Pressure required for a target minimum direct gap of Rb5PI2 (P4/mmm)

The pressure is sought at which Rb5PI2 (P4/mmm) has a minimum direct gap of 1.107 eV within 0.020 eV. Each run is a PBE+D3 calculation in SIESTA. Calculations are available only at 0, 0.5, 1 and 2 GPa.

Starting at 0 GPa gives 0.859 eV. The first run sat at one end of the settings and fell short of the target. Only one side is left to search, so 0.5 GPa comes next, with 0.976 eV.

By a straight line through the last two results, the target lies at about 1.06 GPa. Run at the nearest setting, 1 GPa: 1.094 eV. This meets the target within the tolerance, and no further runs are needed.